# The biaxial strain in the (0001) plane needed for a given mean nearest-neighbour distance of AlIn2N3 (P3m1)

The question here is at which biaxial strain in the (0001) plane the mean nearest-neighbour distance of AlIn2N3 (P3m1) reaches 2.043 Å, within 0.002 Å. Calculations with PBE in GPAW 26.7.0 answer it. One thing to be aware of is that the setting cannot be varied freely. Runs are possible at -2, -1, 0, +1 and +2 % and at no other values.

The first run, at 0 %, gives 2.034 Å. The current result is too low, and stretching a crystal usually moves its atoms apart. Putting those two together, the next setting to try was +2 %. It gave 2.050 Å.

The last two points, joined by a straight line, hit the target at about +1.1 %. The nearest setting to that is +1 %, which comes out at 2.042 Å. Since this is within the tolerance, the search is finished, with three runs in total.